At which biaxial strain in the (001) plane does the volume per atom of MnSi (P2_13) reach 11.051 Å³, within 0.020 Å³? Calculations with PBEsol in the unnamed code answer this. At settings other than -2.25, -1.5, -0.75 and 0 %, no runs can be done.

First run: 0 %, giving 11.166 Å³.

Next is −0.75 %, chosen because stretching a crystal usually gives it more volume and the value so far is too high. It gives 11.047 Å³.

The target of 11.051 Å³ is met within the tolerance, and the search is complete after two runs.

Exactly 11.051 Å³ would correspond, by interpolation, to about −0.725 %.